Be2GeSnAs4 (I-4): choosing the biaxial strain in the (001) plane to reach a given mean nearest-neighbour distance

To find the biaxial strain in the (001) plane that gives Be2GeSnAs4 (I-4) a mean nearest-neighbour distance of 2.319 Å within 0.001 Å, I ran a series of r2SCAN calculations with the unnamed plane-wave code. I could run the calculations only at the following settings: -1, 0, +1 and +2 %.

My first calculation was made at 0 % and gave 2.328 Å. It is known that stretching a crystal usually moves its atoms apart. Because the current value was too high, this pointed to -1 % as the next setting, and the run there gave 2.319 Å. With this value inside the tolerance, I ended the search, having made two runs.